The task is to find, among 9 crystals that contain carbon, a crystal whose basal-plane phonon-limited resistivity at 300 K is 15.69 μΩ cm within 2.00 μΩ cm. Calculations with r2SCAN in the unnamed plane-wave code treat one candidate after another. The table lists the Fermi velocity of every candidate, taken from earlier calculations.

| candidate | structure | mean Fermi velocity (×10⁵ m/s) |
|---|---|---|
| Mo2GeC | P-6m2 | 4.6 |
| Ti2GaC | R-3m | 4.7 |
| ZrVC2 | P-6m2 | 4.2 |
| AlMoC2 | P-6m2 | 8.0 |
| AlWMoC | P3m1 | 3.5 |
| ZrHfAsC | P3m1 | 3.3 |
| TiVC2 | R-3m | 4.3 |
| ZrHfCN | P4/mmm | 9.0 |
| Ti2CN | P4/mmm | 6.3 |

Earlier results for crystals that contain carbon show that those with a higher Fermi velocity mostly have a lower basal-plane phonon-limited resistivity at 300 K. This guides the choice among the candidates.

1. The first candidate is AlMoC2, with a basal-plane phonon-limited resistivity at 300 K of 10.48 μΩ cm.
2. Too low. The next candidate should have a lower Fermi velocity, so we take Ti2CN (6.3 ×10⁵ m/s). Its result is 16.54 μΩ cm.

This crystal is therefore the one sought, and the search ends after two runs.